Tuning the strain normal to the plane of GaAlN2 (P-4m2) by biaxial strain in the (001) plane

For GaAlN2 (P-4m2) I looked for the biaxial strain in the (001) plane that gives a strain normal to the plane of -2.36 %, accepting a deviation of up to 0.20 %. The calculations were done with SCAN in GPAW 26.7.0. My runs are limited to -2, -1, +1 and +2 %.

Starting point: -2 %, with a result of 2.19 %. It is known that a crystal that is stretched in a plane usually gets thinner across it. The value I have is too high, so I stepped to +1 % on the appropriate side and obtained -1.15 %. From the last two runs, a linear estimate points to about +2.1 %, so I chose +2 % as the nearest available setting. It gives -2.35 %. The result is within tolerance of the target, so no further runs are needed. Total: three runs.

The complete run log, in order of execution, is as follows.

```
strain (%),normal strain (%)
-2,2.19
1,-1.15
2,-2.35
```